I tried to identify which of 10 crystals that contain iron has a mean nearest-neighbour distance matching 2.0193 Å within 0.0200 Å. For this I ran LDA calculations in Quantum ESPRESSO 7.5, one candidate at a time.

I started from the known mean atomic mass of the candidates, listed below.

```
candidate         structure  mean atomic mass (u)
SrFeO3     cubic perovskite                 38.29
CrCdFeCo              F-43m                 69.80
FeMoP2                P-3m1                 53.44
Fe3CoNiPd              Amm2                 65.26
Fe6RuOsC8                R3                 45.15
BaFe2Te3               Cmcm                105.30
FePb                 P6/mmm                131.52
FeSi              CsCl type                 41.97
Fe4Co3Pd              Im-3m                 63.32
Ga2Fe4Co               R-3m                 60.25
```

My choice was guided by a trend in earlier results for crystals that contain iron: those with a higher mean atomic mass mostly also have a larger mean nearest-neighbour distance.

The first candidate I calculated was FeSi, and its mean nearest-neighbour distance came out as 2.3459 Å. The value was too high. I therefore picked SrFeO3, with a lower mean atomic mass of 38.29 u, and got 2.0284 Å. I took this crystal as the answer, having made two runs.